# Finding the strain along [001] under uniaxial stress that gives TiTaO4 (Cmmm) its target mean nearest-neighbour distance

We want the strain along [001] under uniaxial stress at which the mean nearest-neighbour distance of TiTaO4 (Cmmm) comes to 2.0014 Å, give or take 0.0002 Å, and we are finding it with PBEsol in VASP. The available settings are -1.2, 0, +1.2 and +2.4 %, and nothing in between can be run.

First up is the run at -1.2 %, which gives 1.9912 Å. So far the result is too low. Since stretching a crystal usually moves its atoms apart, we moved to 0 % next, and that gave 1.9968 Å. A linear estimate from the last two runs points to about +1.0 %. The nearest available setting is +1.2 %, and it gives 2.0008 Å. Since the last step was in the right direction but too short, we pushed on to +2.4 %, which gives 2.0013 Å. We are now within the tolerance of the target, so no further runs are needed. In total the search took four runs.